The aim was to find the pressure that brings the mean nearest-neighbour distance of AlAg (Cmmm) to 2.64 Å, within 0.01 Å. I calculated it with PBEsol in VASP. Calculations are possible at 0, 2.5, 5 and 10 GPa only, and at no other setting.

A first calculation at 0 GPa gives 2.70 Å. The current value is too high. From physics, pressure usually brings the atoms closer together. The next setting is therefore 2.5 GPa, and there the value is 2.68 Å. That was the right direction, but not far enough. The next run, at 5 GPa, gives 2.67 Å. A straight line through the last two runs reaches the target at about 12.5 GPa. The nearest setting available is 10 GPa, which gives 2.64 Å. I accepted this value, since it lies within the tolerance, and made no further runs.

For reference, I give every run in the table below, in the order of calculation.

| pressure (GPa) | mean nearest-neighbour distance (Å) |
|---|---|
| 0 | 2.70 |
| 2.5 | 2.68 |
| 5 | 2.67 |
| 10 | 2.64 |